Among 12 crystals with the zinc-blende structure that contain sulfur, we look for one with a density of 4.09 g/cm³ within 0.20 g/cm³. PET-OMAD-S calculations in UPET handle one candidate after the other.

Each candidate comes with a known mean atomic mass, listed below.

```
candidate  mean atomic mass (u)
MgS                       28.18
HgS                      116.33
CdS                       72.23
CuS                       47.80
PbS                      119.63
BaS                       84.70
BeS                       20.54
NaS                       27.52
InS                       73.44
LuS                      103.52
NiS                       45.38
ZnS                       48.72
```

This trend holds for crystals with the zinc-blende structure that contain sulfur in earlier results: as the mean atomic mass gets higher, the density mostly gets higher. It guides which candidate comes next. The first candidate is MgS, with a density of 2.08 g/cm³. Too low, so we choose CdS, whose mean atomic mass is higher at 72.23 u. Its result is 4.85 g/cm³. A linear estimate from the last two results places the target near a mean atomic mass of 60.14 u. The closest remaining candidate is ZnS, at 48.72 u, which yields 4.21 g/cm³. That matches the target of 4.09 g/cm³ within the tolerance, and the search ends after three runs.